Our target is a volume per atom of 10.28 Å³ for Si3N4 (P31c), within 0.02 Å³. We vary the biaxial strain in the (0001) plane and calculate each setting with PBEsol in the unnamed plane-wave code. At present the workflow accepts just the settings -2.4, -1.6, -0.8 and 0 %.

We begin with a run at 0 %, which gives 10.52 Å³.
The current value is too high, and stretching a crystal usually gives it more volume. The next run therefore uses -0.8 % and returns 10.40 Å³.
A straight line through the last two runs reaches the target at about -1.60 %. The nearest available setting is -1.6 %, and it gives 10.29 Å³.
The value is close enough to 10.28 Å³, so no further runs follow.